This section searches 11 crystals of four elements for a density of 2.85 g/cm³ ± 0.10 g/cm³. Calculations use SevenNet-0+D3(BJ) in SevenNet, one candidate at a time.

Mean atomic mass is already known for each candidate:

| candidate | structure | mean atomic mass (u) |
|---|---|---|
| Ba2AlGa3O8 | P3 | 45.6 |
| Mg2Zn3CdO6 | Cm | 37.8 |
| RbKNiO2 | Cmcm | 43.1 |
| Na4SrTe2F2 | P4/mmm | 52.5 |
| InSb3Te4Se2 | R3m | 114.8 |
| InCdBiTe | R3m | 141.0 |
| Li8SiGeO8 | Amm2 | 15.8 |
| Mg2ScNbO6 | P4/mmm | 28.2 |
| Ga3InSe2S2 | P3m1 | 68.3 |
| ZnCu2GeSe4 | I-42m | 72.6 |
| Al2GaAs2P | P3m1 | 50.8 |

For crystals of four elements, earlier results indicate that the density is mostly higher where the mean atomic mass is higher. Candidates are selected accordingly.

The first candidate is Ga3InSe2S2. Its density is 4.64 g/cm³.

Since the value is above the target, Li8SiGeO8 is chosen for its lower mean atomic mass (15.8 u). Result: 2.84 g/cm³.

This is the crystal being searched for, and the search ends.